The aim is to find the biaxial strain in the (001) plane at which the volume per atom of GaAs (zinc blende) reaches 22.37 Å³, within 0.03 Å³. Calculations with Tersoff in LAMMPS answer this. Calculations could be carried out at -2.4, -1.6, -0.8 and 0 % and at no other settings.

A first calculation at 0 % returns 22.58 Å³.
The result so far is too high. It is known that stretching a crystal usually gives it more volume. The next run therefore uses -1.6 %. It gives 22.13 Å³.
A straight line through the last two runs reaches the target at about -0.75 %. The nearest available setting is -0.8 %. It gives 22.36 Å³.
This value meets the target of 22.37 Å³ within the tolerance. The search is complete.